The question considered is which of 10 crystals that contain nickel reaches a longitudinal speed of sound of 6.074 km/s, with a tolerance of 0.060 km/s. The longitudinal speed of sound is computed candidate by candidate, with r2SCAN in the unnamed plane-wave code. The mean nearest-neighbour distance of each candidate is known from earlier calculations and is listed below.

```
candidate    structure  mean nearest-neighbour distance (Å)
Mg2Ni3N           R-3m                               2.3068
MnGaNiRh          Pmmm                               2.5570
Al6Ni3PtRu2     P4/mmm                               2.5271
Ta8NiPt3          P422                               2.6231
NiGe2         fluorite                               2.4595
Co7Ni2           P-31m                               2.4615
Ta6AlNi           Pm-3                               2.6171
Ti6CoNi2W3        Cmmm                               2.6366
Ni2Ir7           P-31m                               2.6323
NiAgSn2          P-3m1                               2.6341
```

Among crystals that contain nickel, a larger mean nearest-neighbour distance has mostly gone with a lower longitudinal speed of sound in earlier results, and the search uses this as a guide. Calculated first, MnGaNiRh has a longitudinal speed of sound of 5.329 km/s. Too low, so the search moves to a smaller mean nearest-neighbour distance. NiGe2, with 2.4595 Å, gives 4.806 km/s. Against the guiding tendency, the value for NiGe2 is further from the target. The search continues, taking this into account, since the mean nearest-neighbour distance is not decisive on its own. Since the result is below target, Mg2Ni3N is chosen for its smaller mean nearest-neighbour distance of 2.3068 Å. It gives 6.092 km/s. With this result the target of 6.074 km/s is met within the tolerance, and this crystal is therefore the answer.